One candidate at a time, PBEsol+D3(BJ) calculations in GPAW give the minimum optical phonon frequency of 10 crystals of three elements, until one reaches 41.2 cm⁻¹ within 3.0 cm⁻¹. The table lists the mean nearest-neighbour distance of every candidate, taken from earlier calculations.

```
candidate          mean nearest-neighbour distance (Å)
GaCuO2 (P6_3/mmc)                                1.883
Al2GaAs3 (I-4m2)                                 2.438
Al2AsP (P-4m2)                                   2.382
GaIn3N4 (P-43m)                                  2.044
Ga2AsP (P-4m2)                                   2.385
Al2GaP3 (P3m1)                                   2.351
Zn2TeSe (R3m)                                    2.458
GaInP2 (P3m1)                                    2.399
CdSnSe2 (P4/mmm)                                 2.851
CdSnTe2 (P4/mmm)                                 3.016
```

Within crystals of three elements, earlier results link a larger mean nearest-neighbour distance to a lower minimum optical phonon frequency in most cases. This points the search to the next candidate.

Starting with Al2GaAs3, we obtain a minimum optical phonon frequency of 74.6 cm⁻¹.

The last value is too high. A larger mean nearest-neighbour distance points to CdSnSe2, at 2.851 Å, which gives 42.6 cm⁻¹.

That settles the search: this crystal is the one wanted.